For SnO (P4/nmm) I look for the biaxial strain in the (001) plane that brings the maximum zone-centre phonon frequency without LO shift to 441.64 cm⁻¹, give or take 1.00 cm⁻¹, using PBE+D3(BJ) in the unnamed plane-wave code. My calculations are restricted to 0, +0.5, +1 and +1.5 %, so the answer has to come from those runs.

First run at 0 %: 450.02 cm⁻¹. With the first run at an end of the range and its value too high, only settings on one side remain. I tried +0.5 % and got 441.33 cm⁻¹. That is within the tolerance. At +0.5 % the value is 441.33 cm⁻¹, reached after two runs. For exactly 441.64 cm⁻¹, interpolation between the runs gives a setting of about +0.482 %.